This section describes a search for the strain along [100] under uniaxial stress at which the calculated density of Ta2O5 (C2/c) equals 8.777 g/cm³ within 0.004 g/cm³. All runs used WC as implemented in SIESTA 5.4.2. Runs are available at 0, +0.75, +1.5 and +2.25 % and at no other settings.

We began at 0 %, which yields 8.855 g/cm³.

The current value is too high. As stretching a crystal usually lowers its density, the appropriate next setting is +0.75 %, and this yields 8.827 g/cm³.

A linear estimate based on the last two points places the target near +2.09 %. We therefore ran at +2.25 %, the closest setting available, and obtained 8.775 g/cm³.

This meets the target within the tolerance, and the search is therefore complete.